I search for the strain along [001] under uniaxial stress that gives SrSe2C2N2 (C2/c) a minimum direct gap of 3.624 eV (tolerance 0.009 eV), calculating with MS2 in VASP. I did not relax the structures with the method used for these numbers. They were relaxed with PBEsol first. I can only run the calculations at -3.6, -2.4, -1.2 and 0 %.

Run 1, at 0 %, gives 3.731 eV. With the first run at an end of the range and its value too high, only settings on one side remain. I tried -2.4 % and got 3.620 eV. This is close enough to 3.624 eV, and the search ends.